Problem: for AlGaCu2Te4 (I-4), which biaxial strain in the (001) plane brings the minimum direct gap to 0.67 eV within 0.01 eV? Each trial is a PBEsol calculation in GPAW 26.7.0. We may compute the crystal at -0.5, 0, +0.5 and +1 % and at no other setting.

Start at −0.5 %: the result is 0.71 eV. Since the first run sat at the end of the range and came out too high, the search can move in one direction only. Step: +0.5 %, giving 0.64 eV. Drawing a straight line through the last two points puts the target near +0.07 %. We run the nearest setting, 0 %, and get 0.67 eV. Close enough to 0.67 eV, within the tolerance. Done.